We look for an effective hole mass of 3.899 mₑ, within 0.020 mₑ, among 10 crystals of three elements. Each candidate is calculated separately. The method is LDA, the program CP2K. Before these calculations, all structures had been relaxed with r2SCAN.

Below is the band gap of each candidate, as found in earlier calculations.

\begin{tabular}{lrr}
\hline
candidate & structure & band gap (eV) \\
\hline
Cd2SeS & I2\_12\_12\_1 & 0.482 \\
GaAl3As4 & Cc & 1.245 \\
Ga7As5P2 & R3m & 0.522 \\
Ga3B2N5 & I-4m2 & 2.974 \\
Si5Ge6Sn & Pm & 0.298 \\
Zn5HgTe6 & Cm & 0.757 \\
MgZn4O5 & I-4m2 & 0.961 \\
GaIn5P6 & P-4m2 & 0.416 \\
KNaCl2 & Cmcm & 2.988 \\
Zn5CdO6 & Cm & 0.354 \\
\hline
\end{tabular}

The band gap helps us here. In earlier results for crystals of three elements, crystals with a larger band gap mostly also had a larger effective hole mass.

First we calculate Ga7As5P2. Its effective hole mass is 0.087 mₑ.

The value is below the target. Next comes KNaCl2, whose band gap is larger at 2.988 eV. The result is 3.891 mₑ.

This is the crystal we want. It took two runs to find it.